Which biaxial strain in the (0001) plane gives TaNbSe2S2 (P3m1) a strain normal to the plane of 0.57 %, within 0.10 %, is the question here, and calculations with PBE+D3(BJ) in GPAW 26.7.0 settle it. Only the settings -3, -1.5, +1.5 and +3 % enter the calculations, so the answer must come from among them.

A first run at +3 % returns -1.69 %. The current result is too low, and a crystal that is stretched in a plane usually gets thinner across it. The next run therefore uses +1.5 % and yields -0.72 %. A straight line through the last two runs reaches the target at about -0.5 %. The nearest available setting is -1.5 %, and it gives 0.53 %. This is within the tolerance of the target value, so the search ends.

The runs discussed above appear in order in the following table.

| strain (%) | normal strain (%) |
|---|---|
| 3 | -1.69 |
| 1.5 | -0.72 |
| -1.5 | 0.53 |